Our task is to find the strain along [001] under uniaxial stress for which the mean nearest-neighbour distance of ZrTiO4 (I-4m2) comes to 2.0043 Å, allowing a deviation of 0.0007 Å. The calculations are done with PBE in VASP 6.6.1. Keep in mind that the search is limited to the settings -3, -1.5, 0, +1.5 and +3 %, because runs can only be carried out at these.

The first run, at 0 %, gives 1.9992 Å.

The result so far is too low. Since stretching a crystal usually moves its atoms apart, the next setting should lie on the side that corrects this, so we ran +3 %, which gave 2.0048 Å.

This meets the target within the tolerance, and the search stops here. All together, two runs were made.